For Si7GeC6 (R3m), the lattice parameter a depends on the pressure. Using rev-vdW-DF2 in VASP, we search for the pressure that gives 3.037 Å, within 0.002 Å. Consider only 0, 2, 4, 6 and 8 GPa, since runs at any other setting are not possible here.

Start with 0 GPa. The result is 3.069 Å.

With the value too high, the next setting is chosen on the side indicated by the fact that pressure usually shortens the lattice parameters. This is 4 GPa, and the result is 3.047 Å.

A linear estimate based on the last two runs gives about 5.8 GPa. At 6 GPa, the nearest available setting, the result is 3.036 Å.

This meets the target of 3.037 Å within the tolerance. The search ends after three runs.